### Selection of a crystal from crystals that contain oxygen by its density

For 10 crystals that contain oxygen, the aim is to find one with a density of 1.572 g/cm³ (tolerance 0.200 g/cm³). The density was obtained one candidate at a time, using r2SCAN in the unnamed plane-wave code.

Values of mean atomic mass are known in advance for all candidates and are shown below.

<table>
<tr><th>candidate</th><th>structure</th><th>mean atomic mass (u)</th></tr>
<tr><td>TiSiO4</td><td>P-6m2</td><td>23.32</td></tr>
<tr><td>CaSO4</td><td>F-43m</td><td>22.69</td></tr>
<tr><td>ZrHf3O8</td><td>P-43m</td><td>62.89</td></tr>
<tr><td>Zr3HfO8</td><td>C222</td><td>48.35</td></tr>
<tr><td>Al2SnO4</td><td>Ama2</td><td>33.81</td></tr>
<tr><td>Ba4MgZr5O15</td><td>Cmmm</td><td>50.79</td></tr>
<tr><td>Nb2O5</td><td>Pmmn</td><td>37.97</td></tr>
<tr><td>SiGeSnO6</td><td>P1</td><td>35.05</td></tr>
<tr><td>MgSi2SnO7</td><td>C2</td><td>28.29</td></tr>
<tr><td>ZrSn3O8</td><td>P2</td><td>47.95</td></tr>
</table>

The choice was guided by a trend seen in earlier results for crystals that contain oxygen: a higher mean atomic mass mostly comes with a higher density.

1. SiGeSnO6 was calculated first and gives 4.054 g/cm³.
2. This is too high, so a crystal with a lower mean atomic mass is taken next: CaSO4, with a mean atomic mass of 22.69 u. It gives 1.482 g/cm³.

The search therefore stops here, since this is the crystal that was sought.